This search sought the pressure giving KLaHf2O6 (Amm2) a lattice parameter b of 5.724 Å, within 0.004 Å. All runs used PET-OMat-S with UPET. Runs were possible only at 0, 2.5, 5 and 7.5 GPa.

At 0 GPa, the first run gave 5.811 Å. It is known that pressure usually shortens the lattice parameters. Because the current value was too high, 5 GPa was chosen next. It gave 5.753 Å. A linear estimate from the last two runs put the target near 7.5 GPa. The run at 7.5 GPa, the closest setting available, gave 5.726 Å. That met the target of 5.724 Å within the tolerance, which closed the search.